For NbW2MoTe3S5 (Pm), where does the mean nearest-neighbour distance hit 2.5052 Å, to within 0.0006 Å, as we vary the biaxial strain in the (001) plane? We find out with rev-vdW-DF2 in VASP. What we have to work with is a fixed set of settings, namely -3, -2, -1 and 0 %.

Our opening run at 0 % yields 2.5082 Å. What we have so far is too high. Physics helps here: stretching a crystal usually moves its atoms apart. Following that, the next setting is -1 %, and it gives 2.5049 Å. That is within the tolerance of the target, so the search stops here. Exactly 2.5052 Å would come at about -0.91 %, interpolating between the runs.